## Finding the right share of N replaced by P for a chosen volume per atom in KNaPbN2 (P-4m2)

We look for the share of N replaced by P that gives KNaPbN2 (P-4m2) a volume per atom of 29.898 Å³, within 0.600 Å³. Each run is a PBE calculation in VASP. Runs were possible at a fixed set of settings only. These were 0, 25, 50, 75 and 100 %.

At 50 %, the calculation gives 27.290 Å³.

The result is below the target. We need a second point to learn the direction. At 75 %, we get 29.656 Å³. That meets the target of 29.898 Å³, so the search is over.